**Dependence of the volume per atom of Cs2SnI4BrCl (I4mm) on biaxial strain in the (001) plane, with a search for a set value**

At which biaxial strain in the (001) plane the volume per atom of Cs2SnI4BrCl (I4mm) reaches 43.4 Å³, within 0.1 Å³, is determined below by a series of r2SCAN calculations in GPAW. The available runs are restricted to the settings -1.5, 0, +1.5 and +3 %.

A first calculation at +3 % gives 44.0 Å³. It is known that stretching a crystal usually gives it more volume. With the present value too high, the appropriate next setting is +1.5 %, and it gives 43.4 Å³. This meets the target within the tolerance, and the search is concluded.